## Matching a required band gap among crystals that contain phosphorus

Which of 12 crystals that contain phosphorus reaches a band gap of 0.654 eV, within 0.060 eV? Candidates are calculated one after another with WC in GPAW. Structural relaxation was done separately, with PBE, before these runs.

Candidates and their mean atomic mass, known beforehand:

| candidate | mean atomic mass (u) |
|---|---|
| Al5Sb2As2P (C2) | 55.92 |
| AlGa4P5 (Cm) | 46.07 |
| Ag5PS4I2 (Amm2) | 79.36 |
| Al2GaP3 (Cmc2_1) | 36.10 |
| In4As2PN (P1) | 81.76 |
| YCd4PO4 (P4/mmm) | 63.35 |
| AlIn2P3 (I-4m2) | 58.26 |
| GaP (zinc blende) | 50.35 |
| Ta2Nb2As3P (P1) | 100.43 |
| Ga2AsP (Pmc2_1) | 61.34 |
| Al5Sb2P3 (C2) | 47.14 |
| Ga3In2P5 (Imm2) | 59.37 |

Earlier results for crystals that contain phosphorus mostly pair a higher mean atomic mass with a smaller band gap. The next candidate is chosen on that basis.

1. AlGa4P5 is calculated first and gives 1.547 eV.
2. The value is too high. Ag5PS4I2, whose mean atomic mass is higher at 79.36 u, gives 1.036 eV.
3. The result is above target. Next is In4As2PN, with a higher mean atomic mass of 81.76 u, giving 0.000 eV.

The search rule, applied to the data collected, narrows the required mean atomic mass to between 79.36 u and 81.76 u. None of the candidates still untested lies inside these limits. Ag5PS4I2 came closest, with 1.036 eV. The search is therefore stopped without a crystal that meets the target of 0.654 eV.